Searching crystals of space group P2_1 for a target shear modulus

Target: a shear modulus of 80 GPa, within 2 GPa. The candidates are 9 crystals of space group P2_1. Their shear modulus is calculated one by one with MACE-MPA-0+D3(BJ) in MACE 0.3.16. Earlier calculations supply the volume per atom. The table gives it for every candidate.

| candidate | volume per atom (Å³) |
|---|---|
| NiRuSi2 | 11.764 |
| Hf2AsClO2 | 15.665 |
| YTaO4 | 12.048 |
| YAlGaN3 | 12.733 |
| CoIrSi2 | 11.794 |
| CaLiGeHO4 | 11.538 |
| YNbO4 | 12.226 |
| Cd3Te3O10 | 14.804 |
| CaLiSnHO4 | 12.567 |

Earlier results for crystals of space group P2_1 show a trend. Those with a larger volume per atom mostly have a lower shear modulus. This guides the choice. The rule applies only to crystals of space group P2_1.

CoIrSi2 is calculated first. Its shear modulus is 124 GPa.

That is too high. The next candidate has a larger volume per atom. It is Cd3Te3O10, with a volume per atom of 14.804 Å³. It gives 23 GPa.

A straight line through the last two results puts the target at a volume per atom of about 13.105 Å³. Of the remaining candidates, YAlGaN3 comes nearest, at 12.733 Å³. It gives 67 GPa.

Drawn straight through the last two results, the line meets the target near 12.121 Å³ in volume per atom. YTaO4 comes nearest of the rest, at 12.048 Å³. The value is 80 GPa.

The match is found. The search ends here, after four runs.